Screening crystals of three elements by extinction coefficient at 193 nm

Which of 11 crystals of three elements has an extinction coefficient at 193 nm of 1.58, within 0.08? We calculated the extinction coefficient at 193 nm one candidate at a time with HSE06 in VASP.

From earlier calculations, the candidates have the following values of minimum direct gap.

```
candidate,minimum direct gap (eV)
AlCuSe2 (P6_3/mmc),2.20
Li3TaO4 (I-43m),6.08
LiNbO3 (P4mm),4.20
LaAlO3 (cubic perovskite),5.05
VAuO3 (R-3),1.58
CdGeP2 (I-42d),1.71
GeSiO3 (cubic perovskite),3.51
GeSnO3 (cubic perovskite),3.53
TiGeO4 (I-4),6.35
ScB3N4 (P-43m),4.85
SrSnO3 (I4/mcm),3.52
```

For crystals of three elements, earlier results show a lower extinction coefficient at 193 nm mostly where the minimum direct gap is larger, so this trend guides the search.

A first calculation for Li3TaO4 yields an extinction coefficient at 193 nm of 0.05. Since the result is too low, we chose GeSiO3, whose minimum direct gap is smaller at 3.51 eV, and obtained 1.61. This lies within the tolerance around the target of 1.58, so this crystal is the one sought, found after two runs.